**Selection of a crystal by maximum zone-centre phonon frequency without LO shift from crystals with the rutile structure**

The task was to identify which of 10 crystals with the rutile structure has a maximum zone-centre phonon frequency without LO shift of 214.9 cm⁻¹ within 30.0 cm⁻¹. The maximum zone-centre phonon frequency without LO shift was computed successively for individual candidates with AM05 in SIESTA 5.4.2. As a starting point, the table below lists the mean nearest-neighbour distance of each candidate as obtained in earlier calculations.

```
candidate,mean nearest-neighbour distance (Å)
GeO2,1.901
PbBr2,3.040
CaBr2,2.895
TiO2,1.945
FeBr2,2.547
SiO2,1.767
SnBr2,2.984
FeCl2,2.408
SnO2,2.093
SrBr2,3.056
```

Earlier results for crystals with the rutile structure show that those with a larger mean nearest-neighbour distance mostly have a lower maximum zone-centre phonon frequency without LO shift. This trend was used to guide the choice among the candidates.

For SnBr2, the first candidate, the calculation yields 143.8 cm⁻¹.

With the value below the target, the search moved to CaBr2, a crystal with a smaller mean nearest-neighbour distance (2.895 Å), which gives 201.7 cm⁻¹.

With the tolerance met, this crystal is identified as the one sought.